### Choosing the biaxial strain in the (001) plane that gives Fe (I4/mmm) a wanted mean nearest-neighbour distance

Using PBE in GPAW, we look for the biaxial strain in the (001) plane that brings the mean nearest-neighbour distance of Fe (I4/mmm) to 2.417 Å, within 0.005 Å. Keep in mind, though, that runs are possible at -1, 0, +1 and +2 % and nowhere in between.

We start at 0 %, which gives 2.431 Å.

The value so far is too high, and since stretching a crystal usually moves its atoms apart, the next setting to try is -1 %, which gives 2.406 Å.

Here the search ends without a setting that works. The target of 2.417 Å lies between the results for -1 % and 0 %, which are neighbours among the available settings, but neither result is within the tolerance. The closer of the two is -1 %, with 2.406 Å, and a straight line between the two results would reach the target at about -0.6 %.